The question is which of 14 crystals that contain tungsten reaches a minimum direct gap of 0.74 eV, give or take 0.02 eV. Each candidate gets its own GFN1-xTB calculation in tblite. From earlier calculations we already know the volume per atom for every candidate. The table lists them.

```
candidate         volume per atom (Å³)
WMo4S10 (Cm)                    17.492
W3MoSe8 (P-6m2)                 19.040
W2Mo2Se3S5 (Cm)                 17.984
W2Mo2Se3S5 (Pm)                 18.008
W4Se3S5 (P1)                    17.539
W2MoSe2S4 (Cm)                  17.700
WMoSe4 (Pmma)                   19.334
W2Mo2SeS7 (P3m1)                17.495
W3MoSe3S5 (Cm)                  17.819
W2Se3S (Cm)                     18.244
W2SeS3 (P2_1/m)                 17.500
W3MoSe8 (Pmm2)                  19.042
WMo3Se7S (P3m1)                 19.445
W3MoSe8 (Imm2)                  19.040
```

Earlier results for crystals that contain tungsten show that those with a larger volume per atom mostly have a smaller minimum direct gap. We can use that to guide the choice. The first candidate is W2Mo2SeS7, which gives 1.27 eV. Since the result is above the target, we pick W3MoSe8 (P-6m2) with its larger volume per atom of 19.040 Å³. That gives 1.30 eV. So W3MoSe8 (P-6m2) took us further from the target, even though volume per atom said otherwise. Volume per atom is only a rough guide, and the search continues. Since the result is above the target, we pick WMo3Se7S with its larger volume per atom of 19.445 Å³. That gives 0.73 eV. This crystal fits, and the search ends after three runs.